Adjustment of pressure to obtain a given basal-plane Drude plasma energy in Al3Ni2 (P-3m1)

The search described here concerns the pressure at which the basal-plane Drude plasma energy of Al3Ni2 (P-3m1) attains 5.90 eV, allowing a deviation of 0.01 eV. It relies on calculations with r2SCAN, run in the unnamed code. Calculations can be performed only at the following settings: 0, 2, 4 and 6 GPa.

An initial calculation at 0 GPa yields 5.78 eV. A result below the target at the outermost setting leaves only one direction open for the search. The calculation proceeds to 2 GPa, which gives 5.82 eV. According to a linear estimate from the last two runs, the target lies at about 6.0 GPa. The calculation is carried out at 6 GPa, the nearest available setting, and produces 5.90 eV. This agrees with the target within the tolerance, so no further calculation is required.